# Finding the biaxial strain in the (010) plane at which ZrHf2Al (Pmm2) reaches a target density

The question addressed here is which biaxial strain in the (010) plane brings the density of ZrHf2Al (Pmm2) to 9.633 g/cm³, to within 0.020 g/cm³, and it is answered by a series of PBEsol calculations with VASP 6.6.1. Runs are available at -1.6, -0.8, 0, +0.8 and +1.6 % and at no other setting.

At 0 %, the starting point of the search, the result is 9.724 g/cm³. As the current result is too high and stretching a crystal usually lowers its density, the search continues on the side this indicates, with +0.8 %. That run gives 9.640 g/cm³. Since this falls inside the tolerance, the search ends, after two runs in total.